## Adjusting the pressure to reach a set lattice parameter a in SrSn2PbO6 (P-6m2)

At which pressure does the lattice parameter a of SrSn2PbO6 (P-6m2) come to 5.728 Å, within 0.009 Å? This was determined from PET-OMat-S calculations performed in UPET 0.3.1. Runs are available at 0, 1.5, 3 and 6 GPa and at no other settings.

The search started at 0 GPa, where the value obtained was 5.746 Å.

The current result was too high, and given that pressure usually shortens the lattice parameters, the appropriate next setting was 1.5 GPa. This run returned 5.699 Å. No setting met the tolerance. The target of 5.728 Å lies between the results for 0 GPa and 1.5 GPa, which are neighbouring settings, but neither result is close enough. The nearer of the two is 0 GPa, with 5.746 Å, and linear interpolation between them places the target at about 0.6 GPa.